# Finding the pressure at which AlGa2N3 (P3m1) reaches a set band gap

Problem: at which pressure does the band gap of AlGa2N3 (P3m1) reach 2.66 eV, within 0.02 eV? Calculations with RPBE in GPAW 26.7.0 answer this. All structures come from an earlier relaxation with PBEsol, a different method. At settings other than 0, 4, 8, 12 and 16 GPa, no runs are possible.

The first run, at 0 GPa, gives 2.53 eV. Result of the first run: too low, at an extreme setting. That leaves the settings on one side only. Next: 8 GPa, which gives 2.78 eV.

A straight line through the last two runs reaches the target at about 4.2 GPa. The nearest available setting is 4 GPa, which gives 2.66 eV. The search therefore ends here, after three runs, with a result close enough to 2.66 eV.